Calculations with B3PW91 in PySCF, carried out for one candidate at a time, are used to find which of 16 crystals of three elements has a minimum direct gap of 1.25 eV within 0.10 eV. All structures had been relaxed with r2SCAN prior to the calculations reported here.

The candidates and their previously known mean atomic mass are as follows.

```
candidate         structure  mean atomic mass (u)
Al4SbP3                Amm2                 40.33
Ga3InAs4               Amm2                 77.96
Si5GeSn2               Cmm2                 56.31
ScInN2               Pmn2_1                 46.95
B2AsP                 P-4m2                 31.88
Ge3SnTe4               Pmmm                105.88
Si5GeSn2                 Pm                 56.31
BaZrO3     cubic perovskite                 55.31
B2PN                  P-4m2                 16.65
Si2GeSn                Pmm2                 61.88
SnPbO3     cubic perovskite                 74.78
SrPH                    R3m                 39.87
Ru4Si3Ge                 R3                 70.15
AlB3Sb4               P-43m                 68.31
Si2GeSn               P-4m2                 61.88
Cd4TeSe3               P3m1                101.77
```

For crystals of three elements, previous results show a smaller minimum direct gap in most cases where the mean atomic mass is higher. This relation directs the search. The initial calculation, for Ge3SnTe4, yields 0.48 eV. The value lies below the target. The search therefore moves to Ga3InAs4, with a lower mean atomic mass of 77.96 u, and obtains 0.97 eV. As the result falls short of the target, the next candidate has a lower mean atomic mass. This is Ru4Si3Ge, at 70.15 u, which gives 1.21 eV. With its result inside the tolerance, this crystal is the one sought, and no further candidates are examined.